The aim is to find the share of Ge replaced by Pb at which the maximum gap near the Fermi level of GeO2 (rutile) reaches 1.64 eV, within 0.06 eV. This is determined with HLE16 calculations in VASP. Before the calculations, the structures were relaxed using HSE06. Runs are available at 0, 6.25, 12.5 and 25 % and at no intermediate or further settings.

A first run at 25 % results in 0.86 eV. The first run used a setting at one end of the available range, and the result was too low. Only settings on one side are therefore left, and 12.5 % was run next. It gave 1.35 eV.

A linear estimate based on the last two runs gives 5.1 %. This is rounded to the nearest available setting, 6.25 %, which gives 1.68 eV. The result is within the tolerance, which ends the search. In total, three runs were needed.

The runs described above are listed in the following table in order of execution.

```
share replaced (%)  max. gap near the Fermi level (eV)
25                                                0.86
12.5                                              1.35
6.25                                              1.68
```